**Search for the share of Sc replaced by Al that gives ScGaS3 (R3c) a target density**

At which share of Sc replaced by Al does ScGaS3 (R3c) have a density of 3.437 g/cm³? A deviation of up to 0.005 g/cm³ is accepted. The search uses PBE calculations run in VASP. Only the settings 0, 25, 50, 75 and 100 % are available for runs.

The first setting is 50 %. It yields 3.494 g/cm³. This value is too high. One run does not show which way to go. A second run is therefore made at 0 %. It gives 3.434 g/cm³. The target of 3.437 g/cm³ is met within the tolerance. The search stops here.